# Tuning the in-plane stress of BaTeSe (Fmmm) by biaxial strain in the (010) plane

The question for BaTeSe (Fmmm) is which biaxial strain in the (010) plane puts its in-plane stress at 0.89 GPa, allowing 0.09 GPa either way. We find out with PBEsol calculations in VASP 6.6.1. Calculations were possible only at -1, -0.5, +0.5 and +1 %.

The search begins at -1 %, with a result of -0.93 GPa. The value so far is too low. Since more stretching needs more tensile stress, the next setting should lie on the side that corrects this, so we try -0.5 %, which gives -0.46 GPa. From the last two runs, a linear estimate gives about +0.94 %. We take the nearest available setting, +1 %, and obtain 0.88 GPa. Since the result now agrees with the target within the tolerance, no further runs are needed.